We search for the strain along [0001] under uniaxial stress at which the transverse strain of Si9Ge5 (R3m) equals -0.15 % within 0.03 %, using PET-MAD-S 1.6 in UPET 0.3.1. Runs can only be done at -1.5, -0.75, +0.75 and +1.5 %. Nothing in between is available.

The first run, at -0.75 %, gives 0.13 %.

We know that a crystal that is stretched in one direction usually shrinks across it. With the value so far too high, the next setting to try is +1.5 %. It gives -0.29 %.

From a linear estimate through the last two points, the target lies near +0.75 %. The closest available setting, +0.75 %, yields -0.16 %.

The target of -0.15 % is met within the tolerance, and the search finishes after three runs.

For reference, the runs are collected here in the order in which they were carried out.

| strain (%) | transverse strain (%) |
|---|---|
| -0.75 | 0.13 |
| 1.5 | -0.29 |
| 0.75 | -0.16 |